## Finding the strain along [001] under uniaxial stress that gives PbTiO3 (P4mm) a chosen uniaxial stress

For PbTiO3 (P4mm), the uniaxial stress should reach -0.75 GPa, within 0.10 GPa. The strain along [001] under uniaxial stress needed is found with revTPSS in VASP 6.6.1. Calculations are available only at -1.5, -0.75, +0.75 and +1.5 %.

The first result, at +0.75 %, is 0.60 GPa. So far the result is too high, and more stretching needs more tensile stress. The search therefore continues with -0.75 %, giving -0.76 GPa. This meets the target of -0.75 GPa within the tolerance after two runs.